Which strain along [001] under uniaxial stress gives SrCu2O2 (I4_1/amd) the wanted transverse strain?

The question here is at which strain along [001] under uniaxial stress the transverse strain of SrCu2O2 (I4_1/amd) reaches 1.0 %, within 0.1 %. Calculations with TM in VASP answer it. Since the calculations can only be done at -2, -1, +1 and +2 %, the question really comes down to which of these settings gets closest.

Starting at +1 %, the value is -0.4 %.
The current result is too low, and a crystal that is stretched in one direction usually shrinks across it. Putting those two together, the next setting to try was -1 %. It gave 0.5 %.
From the last two runs, a linear estimate gives about -2.1 %. Taking the nearest available setting, -2 %, the result is 1.0 %.
This result is within the tolerance, which ends the search.